The aim is a volume per atom of 16.26 Å³ (tolerance 0.07 Å³) for SiGe2C (Pmm2), to be reached by adjusting the pressure. All runs are carried out with UPET at the PET-MAD-S 1.6 level. The available settings are restricted to 0, 3, 6, 9 and 12 GPa.

The first run, at 0 GPa, gives 16.73 Å³. Because pressure lowers the volume per atom, a value that is too high indicates on which side the search should continue. Accordingly, 6 GPa is tried next, and 15.90 Å³ is obtained. From a straight line through the two latest points, the target is expected at about 3.4 GPa. A run at 3 GPa, the nearest possible setting, gives 16.28 Å³. With this result inside the tolerance, the search is complete after three runs.